**Finding the wanted formation energy among crystals of space group P4/mmm**

Which of 15 crystals of space group P4/mmm has a formation energy of -2.63 eV/atom, to within 0.10 eV/atom? I answer it with LDA in GPAW, one candidate after another. From earlier calculations, the candidates have the following values of mean nearest-neighbour distance.

| candidate | mean nearest-neighbour distance (Å) |
|---|---|
| Ti2CuRu | 2.6056 |
| Sr2TiMnO6 | 2.0360 |
| SrNbSeO2 | 2.2889 |
| SrTaSeO2 | 2.2879 |
| AgPb | 3.0591 |
| Ba2HfTiO6 | 2.1567 |
| NbInPb2O6 | 2.1261 |
| ZrTiN2 | 2.1827 |
| FePt | 2.6324 |
| Ta2VMoSi8 | 2.5734 |
| Al2CuRu | 2.5422 |
| BaCaZr2O6 | 2.2011 |
| TiCu | 2.6137 |
| Mg3ZnO4 | 2.0772 |
| NbSnPb2O6 | 2.1578 |

I let earlier results for crystals of space group P4/mmm guide the choice. In those, the formation energy is mostly higher where the mean nearest-neighbour distance is larger.

The first candidate is TiCu, with a formation energy of -0.08 eV/atom.

That is too high, so I take a crystal with a smaller mean nearest-neighbour distance next: Sr2TiMnO6, whose mean nearest-neighbour distance is 2.0360 Å. It gives -3.05 eV/atom.

The linear estimate from the last two results points to a mean nearest-neighbour distance of about 2.1177 Å. NbInPb2O6 is nearest among those left, with 2.1261 Å, and comes out at -2.02 eV/atom.

From the last two results, a straight line gives about 2.0727 Å for the mean nearest-neighbour distance. I take Mg3ZnO4 (2.0772 Å), the nearest candidate left, and get -2.69 eV/atom.

It falls within the tolerance, so this crystal is the one, found after four runs.